**Tuning the volume per atom of ScS (rock salt) by share of Sc replaced by Mn**

This section finds, by PBEsol calculations in VASP, the share of Sc replaced by Mn at which the volume per atom of ScS (rock salt) comes within 0.06 Å³ of 16.98 Å³. Calculations are available only at 0, 33.3, 66.7 and 100 %.

An initial calculation at 66.7 % gives 16.48 Å³. The value falls short of the target. One run does not show which way to go, so the next is at 33.3 %, giving 16.79 Å³.

A straight line through the last two runs reaches the target at about 13 %. The nearest available setting is 0 %, which gives 17.10 Å³. The search ends without a match. Settings 0 % and 33.3 % are neighbours and their results enclose 16.98 Å³, yet both fall outside the tolerance. Closest: 0 %, 17.10 Å³. Interpolated setting for the target: about 13 %.

Runs are tabulated below in the sequence in which they were performed.

| share replaced (%) | volume per atom (Å³) |
|---|---|
| 66.7 | 16.48 |
| 33.3 | 16.79 |
| 0 | 17.10 |